Selecting from crystals of space group P6_3/mmc by longitudinal speed of sound

Using MACE-MPA-0 in MACE, we calculate the longitudinal speed of sound of one candidate after another from 13 crystals of space group P6_3/mmc until one comes within 0.20 km/s of 7.59 km/s. The table below lists the volume per atom of each candidate, taken from earlier calculations.

```
candidate  volume per atom (Å³)
NdAlAu                    22.75
AlInCd2O5                 13.63
Nb3AlC2                   13.66
MgHfSi                    17.54
WMoN2                      9.92
Li2AgP                    15.83
SrLiSn                    28.96
WAs2                      18.88
SrO                       21.06
Ti2Zn                     16.18
RbBiTe2                   40.00
Zr2InB                    19.29
Mn3Si                     11.04
```

Within crystals of space group P6_3/mmc, earlier calculations suggest that a larger volume per atom usually comes with a lower longitudinal speed of sound. That tendency guides which candidate is tried next.

1. The first candidate is RbBiTe2, whose longitudinal speed of sound comes out as 2.51 km/s.
2. Since the value falls short of the target, the next candidate should have a smaller volume per atom. This is WMoN2, at 9.92 Å³, which yields 7.53 km/s.

Since this agrees with 7.59 km/s, the crystal sought has been found, after two runs.